Which of the crystals that contain phosphorus has the band gap we want

Which of 12 crystals that contain phosphorus has a band gap of 3.44 eV, within 0.10 eV? To find out, we run PBEsol calculations in VASP 6.6.1, one candidate per run. These calculations start from structures relaxed earlier with another method, namely PBE.

The table gives the mean atomic mass for all the candidates, known beforehand.

```
candidate  structure  mean atomic mass (u)
CrSbPO        P4/nmm                 55.18
AlPO4           P2_1                 20.33
In7AsP6         Imm2                 76.04
Mn2AlP          P2_1                 41.96
Li2TaPO6         R-3                 32.18
LiP5          Pna2_1                 26.97
Al6As5P           Cm                 47.29
Lu2TaPO8          Cm                 57.49
Al3GaP4        P-43m                 34.32
AlInSbP         P3m1                 73.63
MoP2            C2/m                 52.63
ScCo6AsP3      P-6m2                 51.49
```

Because earlier results for crystals that contain phosphorus show a higher mean atomic mass mostly paired with a smaller band gap, the mean atomic mass guides which candidate to try. The first candidate is Lu2TaPO8, and it gives 2.85 eV. This undershoots. The search turns to ScCo6AsP3, whose mean atomic mass is lower at 51.49 u. The result is 0.00 eV. Here the rule of thumb fails, since ScCo6AsP3 ends up further from the target, so something besides the mean atomic mass plays a part. Since the value falls short, we turn to AlPO4, with a lower mean atomic mass of 20.33 u. The result is 5.38 eV. Drawing a straight line through these two points, the target falls near a mean atomic mass of 31.57 u. Closest among the remaining crystals is Li2TaPO6 (32.18 u), which gives 3.48 eV. Here we have it: this crystal is the one we wanted.